**Setting the mean nearest-neighbour distance of InCuAu2Sn4 (P2/m) by adjusting the strain along [100] under uniaxial stress**

Which strain along [100] under uniaxial stress brings the mean nearest-neighbour distance of InCuAu2Sn4 (P2/m) to 2.7624 Å, within 0.0008 Å? r2SCAN calculations in VASP 6.6.1 give the answer. Settings are limited to 0, +0.75, +1.5 and +2.25 %.

A first run at 0 % yields 2.7509 Å. Stretching a crystal usually moves its atoms apart. With the current value too low, the next setting is +1.5 %, which yields 2.7620 Å. This is within tolerance of the target, so the search ends.